Determination of the share of In replaced by Sc at which InN (rock salt) attains a target shear modulus

It was to be determined at which share of In replaced by Sc the shear modulus of InN (rock salt) comes to 149.52 GPa within 5.00 GPa. Calculations were performed with UPET at the PET-OMAD-S level. No runs can be carried out except at 0, 25, 50, 75 and 100 %.

At 25 %, a value of 107.89 GPa was obtained in the first run. The first value lies below the target. To establish which way to proceed, a second run was carried out at 0 %. The result was 99.46 GPa. The value moved away from the target with the last step. A run at 50 %, on the opposite side, gave 116.40 GPa. The previous change proved too small. Proceeding in the same direction, a run at 75 % was carried out and yielded 136.85 GPa. According to a straight line through the last two runs, the target lies at about 90 %. The closest setting available, 100 %, gave 162.25 GPa. No setting is found that meets the tolerance. The results for the neighbouring settings 75 % and 100 % enclose the target of 149.52 GPa without reaching it closely enough. The best result, 136.85 GPa, is recorded for 75 %. Linear interpolation gives about 87 % as the point where the target would be met.